Finding a crystal of the required volume per atom among crystals that contain zinc

Which of these 8 crystals that contain zinc comes to a volume per atom of 86.2 Å³ within 0.7 Å³? Candidates are taken one at a time, with PBE calculations in the unnamed plane-wave code. Each candidate's mean atomic mass is already on hand and is given in the table below.

```
candidate     structure  mean atomic mass (u)
Zn2Se            P6/mmm                    70
Zn2CdTe3           P3m1                   104
Mg3Zn2O3         P4/nmm                    31
MgZn4O           I4/mmm                    50
Cs4Zn              I422                   119
ZnPd4F3            Cmmm                    69
Mg2ZnCd9S6O6         P1                    59
ZnBe4Te            Cmmm                    38
```

Among crystals that contain zinc, a higher mean atomic mass has mostly gone with a larger volume per atom in earlier results. The search uses this as a guide.

Starting with Mg3Zn2O3: 11.4 Å³.

Too low. Moving to a higher mean atomic mass, we try Cs4Zn (119 u), which gives 86.3 Å³.

This crystal is the one sought, and the search ends.